Search among crystals of space group R-3m for a set maximum zone-centre phonon frequency without LO shift

Target: a maximum zone-centre phonon frequency without LO shift of 247.15 cm⁻¹, within 7.00 cm⁻¹, for one of 10 crystals of space group R-3m. Calculations are done one at a time with rev-vdW-DF2 in VASP. The mean atomic mass, already known, is listed for each candidate:

```
candidate,mean atomic mass (u)
CdCl2,61.1
MgTe,76.0
As,74.9
ZnTe,96.5
HgCl2,90.5
ZnCl2,45.4
GaS,50.9
Sb4Se3,103.4
NiBr2,72.8
AlSiTe,60.9
```

Among crystals of space group R-3m, a higher mean atomic mass mostly goes with a lower maximum zone-centre phonon frequency without LO shift, according to earlier results. The choice follows this.

First candidate: ZnTe, with a maximum zone-centre phonon frequency without LO shift of 173.23 cm⁻¹. The result is below target. Next comes MgTe, whose mean atomic mass is lower at 76.0 u, and it gives 250.46 cm⁻¹. Close enough to 247.15 cm⁻¹, so this crystal is the answer. Stopped after two runs.